Screening crystals of four elements for a target band gap

To find which of 9 crystals of four elements has a band gap of 1.3 eV within 0.1 eV, I calculated the band gap for one candidate at a time with PBE in CP2K. The table below gives the known mean atomic mass of each candidate.

```
candidate         mean atomic mass (u)
ZrTiPt2Si4 (Pm)                   80.2
SrZr2PbO6 (P4mm)                  57.3
KSrFe4As4 (C2/m)                  65.0
Mg2HgSe2S (Imm2)                  73.2
TaNbAg2O6 (C2)                    58.6
Ge2SnS5O (P1)                     48.9
Si2GeSn3N8 (Pm)                   42.6
GePbTeS (Pmmn)                   109.9
Hf2TiSnO8 (P3m1)                  54.3
```

Looking at earlier results for crystals of four elements, the ones with a higher mean atomic mass mostly show a smaller band gap, so the mean atomic mass serves as a guide in the choice.

The calculation for KSrFe4As4, the first candidate, gives 0.0 eV. That is too low, so the next candidate should have a lower mean atomic mass: Si2GeSn3N8, with 42.6 u. It gives 1.3 eV. So this crystal is the one, found after two runs.